The question is at which biaxial strain in the (0001) plane the in-plane stress of TiSiC2 (P3m1) reaches 3.686 GPa, within 0.700 GPa. Calculations with PBE in GPAW 26.7.0 answer it. Calculations are available only at -2.4, -1.2, +1.2 and +2.4 %, so the answer must be chosen from these settings.

The search begins at -2.4 % with a value of -8.219 GPa. It is known that more stretching needs more tensile stress. The present value is too low, so the search moves to -1.2 % and obtains -3.888 GPa. A straight line through the last two runs reaches the target near +0.9 %. The nearest available setting, +1.2 %, gives 3.507 GPa. This meets the target of 3.686 GPa within the tolerance, and no further runs are needed.

The following table summarizes every run in the sequence in which it was carried out.

```
strain (%)  in-plane stress (GPa)
-2.4                       -8.219
-1.2                       -3.888
1.2                         3.507
```